A target formation energy among crystals that contain tungsten

Among 14 crystals that contain tungsten, I searched for one whose formation energy is −0.984 eV/atom to within 0.030 eV/atom. Each candidate was calculated separately with PBE+D3(BJ) in VASP 6.6.1. The volume per atom of each candidate is known from earlier calculations and is listed below.

| candidate | structure | volume per atom (Å³) |
|---|---|---|
| W2Mo2Se3S5 | Pm | 18.349 |
| NbWTe4 | P2_1/m | 24.732 |
| Nb2W2Se3S5 | Pm | 19.025 |
| WMo3Te2SeS5 | Pm | 19.455 |
| W2TeS3 | P-6m2 | 18.933 |
| WMoTe4 | P2_1/m | 24.439 |
| WPBr | R3m | 18.377 |
| NbVW2Se4S4 | P-6m2 | 18.655 |
| TiVW2S8 | Pmm2 | 17.361 |
| W4Te3S5 | P3m1 | 19.720 |
| WMo2SeS5 | P3m1 | 17.623 |
| TaW3Se4S4 | P-6m2 | 18.911 |
| Ta2W2Se3S5 | Pm | 19.047 |
| NbWTeS3 | P-6m2 | 19.306 |

Earlier results for crystals that contain tungsten link the two properties: a larger volume per atom mostly means a higher formation energy. I pick the candidate accordingly. I started with W4Te3S5 and obtained −0.549 eV/atom. The result is above the target. Next came TiVW2S8, with a smaller volume per atom of 17.361 Å³, which gave −0.999 eV/atom. That matches the target of −0.984 eV/atom within the tolerance, so this is the crystal I was after.